Here is the search for an electron affinity of 5.187 eV, within 0.050 eV, among 11 single layers that contain sulfur. Each candidate was calculated in turn with PBEsol in GPAW. The crystal structures were relaxed with PBE before these calculations. From calculations done before, the band gap of each candidate is as follows:

```
candidate,band gap (eV)
Sc2Sb2Te3SeS2,0.739
In3Se2S,1.407
Al3Se2S,1.913
VReS4,1.134
Zr2Hf2Se3S5,0.714
As4SeS5,2.246
Zr2SeS3,0.666
TiSn3SeS7,0.475
BiPS3,0.544
Ga3Se2S,1.912
Zr2Hf2TeSe3S4,0.328
```

Among single layers that contain sulfur, a larger band gap has mostly gone with a smaller electron affinity in earlier results. That steered which candidate I picked next.

In3Se2S came first and gave 4.652 eV.

Since the result was too low, I moved to a crystal with a smaller band gap, Sc2Sb2Te3SeS2 (0.739 eV), and got 4.679 eV.

Too low, so I picked Zr2Hf2TeSe3S4, whose band gap of 0.328 eV is smaller. Its result was 5.164 eV.

That matches the target of 5.187 eV, so the search among the crystals ended here after three runs.